The aim is to find the pressure at which ZrHfC2 (R-3m) has a mean nearest-neighbour distance of 2.3023 Å to within 0.0020 Å. Each run is a PBE calculation in VASP 6.6.1. No settings other than 0, 2.5, 5 and 10 GPa can be run.

The first run, at 0 GPa, gives 2.3338 Å. Because pressure usually brings the atoms closer together, a value that is too high points to 2.5 GPa as the next setting. That run gives 2.3256 Å. A straight line through the two latest results crosses the target at roughly 9.6 GPa. With 10 GPa as the nearest available setting, the run gives 2.3031 Å. This meets the target within the tolerance, which ends the search.

The table gives every run in the order of execution.

| pressure (GPa) | mean nearest-neighbour distance (Å) |
|---|---|
| 0 | 2.3338 |
| 2.5 | 2.3256 |
| 10 | 2.3031 |